A survey of crystals that contain sulfur for a prescribed minimum direct gap

Which of 12 crystals that contain sulfur has a minimum direct gap of 3.096 eV, to within 0.070 eV? To answer this, the minimum direct gap is calculated with HSE06@PBE in GPAW for one candidate at a time. Relaxation of the crystal structures was carried out in advance with PBEsol. The table below gives the mean atomic mass of every candidate, which is known in advance.

```
candidate   structure  mean atomic mass (u)
ZrS2           P2_1/c                 51.78
PtS          P4_2/mmc                113.57
Ag6HS2Cl           C2                 74.78
Li3PS4          I-42m                 22.50
Mg2HgS3          P3m1                 57.56
Zn3CdSe2S2       P3m1                 66.33
Zn3CdSeS3          Pm                 60.46
PtSn3SeS7         R3m                 71.22
Ag6BiPS6           R3                 77.11
CdSnS2           P3m1                 73.81
CsReS4       I4_1/amd                 74.56
Pb8Te7S          Pmmm                161.43
```

Previous results for crystals that contain sulfur indicate that the minimum direct gap is mostly smaller where the mean atomic mass is higher. This relation informs the selection.

The search begins with CsReS4, whose minimum direct gap is calculated to be 1.789 eV. To raise the result, the search moves to a lower mean atomic mass, selecting Li3PS4 (22.50 u). The value obtained is 4.028 eV. The last two results, joined by a straight line, point to a mean atomic mass of about 44.17 u. This is best matched among the remaining candidates by ZrS2 (51.78 u), for which the value is 1.921 eV. The search concluded without a result after three runs. Taken together with the guiding criterion, the computed values indicate a mean atomic mass between 22.50 u and 51.78 u for the sought crystal, but no untried candidate lies within that range. Of the crystals studied, Li3PS4 came nearest, with 4.028 eV.